Task: find which of 10 oxygen vacancies has a defect formation energy of 3.9 eV, within 0.1 eV. The defect formation energy is calculated for one candidate at a time with SevenNet-l3i5+D3(BJ) in SevenNet 0.13.0. The maximum shift of a host atom of each candidate is known from earlier calculations and is listed below.

\begin{tabular}{lrrr}
\hline
candidate & crystal structure & defect & max. shift of a host atom (Å) \\
\hline
Y2Si2O7 & C2/m & O vacancy (site 2 of 3), cell of 32 atoms & 0.3 \\
In2Si2O7 & C2/m & O vacancy (site 2 of 3), cell of 32 atoms & 0.4 \\
GeSnO4 & P2/c & O vacancy (next to 2 Ge and 1 Sn), cell of 23 atoms & 0.5 \\
Li8TiO6 & P6\_3cm & O vacancy (next to 6 Li and 1 Ti), cell of 29 atoms & 0.2 \\
LiMg6GaO8 & P4/mmm & O vacancy (next to 6 Mg), cell of 31 atoms & 0.0 \\
MgSnO2 & P2\_1/m & O vacancy (next to 3 Mg and 1 Sn), cell of 31 atoms & 0.4 \\
ZrHf3O8 & Pmmm & O vacancy (site 4 of 4), cell of 23 atoms & 0.1 \\
SiO2 & I-42d & O vacancy, cell of 23 atoms & 0.7 \\
Ti3Zn2O8 & R-3m & O vacancy (4-fold site), cell of 25 atoms & 0.3 \\
ZrHfTi2O8 & Cm & O vacancy (site 1 of 8), cell of 35 atoms & 0.3 \\
\hline
\end{tabular}

For oxygen vacancies, earlier results link a larger maximum shift of a host atom to a mostly lower defect formation energy. The next candidate is chosen on that basis.

The search begins with the O vacancy in ZrHfTi2O8, for which the result is 4.9 eV. The value exceeds the target. Next is the O vacancy in GeSnO4, which has a larger maximum shift of a host atom (0.5 Å). Result: 3.9 eV. The value agrees with 3.9 eV within tolerance, which identifies this crystal as the one being searched for.